The task is to find, among 12 crystals of space group Pm, a crystal whose shear modulus is 83.16 GPa to within 2.00 GPa. I run MACE-MPA-0 calculations in MACE for one candidate after another. I start from the formation energy of each candidate, known from earlier calculations:

```
candidate     formation energy (eV/atom)
CoCuSiGe                           −0.16
Hf3Ge3N8                           −0.75
NiPtIr2Si4                         −0.65
NiPd4Pt3Si8                        −0.60
Si2GeSnPbC3                         0.54
HfTiNb4Mn2P4                       −0.83
Ga2B2Sb3As                          0.17
Ti2V2Si3Ge                         −0.55
ZrPd3Si2Ge2                        −0.44
PdPt3SiGe3                         −0.53
SiGeSn4N8                          −0.02
ZrSi2SnO8                          −2.56
```

For crystals of space group Pm, earlier results suggest that the shear modulus is mostly lower where the formation energy is higher. I let this guide the search. The first candidate is PdPt3SiGe3. Its shear modulus comes out as 47.69 GPa. That is too low, so I turn to a crystal with a lower formation energy: HfTiNb4Mn2P4, whose formation energy is −0.83 eV/atom. It gives 77.48 GPa. The result lies below the target. Next I take ZrSi2SnO8, with a lower formation energy of −2.56 eV/atom, and obtain 112.06 GPa. Here the search comes to an end with no crystal found. Everything I have computed, read together with the rule I followed, points to a formation energy between −2.56 eV/atom and −0.83 eV/atom. None of the candidates I have left untried lies there. The closest value came from HfTiNb4Mn2P4, with 77.48 GPa.